# Picking a crystal by its lattice parameter a from crystals of space group Fm-3m that contain bromine

To find which of 11 crystals of space group Fm-3m that contain bromine has a lattice parameter a of 10.8894 Å, within 0.0600 Å, we run PET-MAD-S 1.6 calculations in UPET 0.3.1 on one candidate at a time.

Here are the candidates with their known mean atomic mass:

| candidate | mean atomic mass (u) |
|---|---|
| K2TeBr6 | 76.1 |
| Cs2CdPbBr6 | 106.5 |
| Rb2GaAuBr6 | 91.7 |
| Cs2LiBiBr6 | 96.1 |
| Cs2TeBrF6 | 58.7 |
| Cs2SeBrF6 | 53.9 |
| Cs2SBrF6 | 49.2 |
| Cs2SeBr6 | 91.6 |
| Na6BrClO2 | 28.5 |
| Na3YBr6 | 63.7 |
| Li3WBr6 | 68.4 |

Among crystals of space group Fm-3m that contain bromine, a higher mean atomic mass mostly goes with a larger lattice parameter a, according to earlier results. This helps us choose.

The calculation for Cs2TeBrF6, the first candidate, gives 10.0066 Å. The result is below the target, so we move to a higher mean atomic mass. The crystal Cs2SeBr6, at 91.6 u, gives 10.8822 Å. This crystal meets the target within the tolerance, and the search ends after two runs.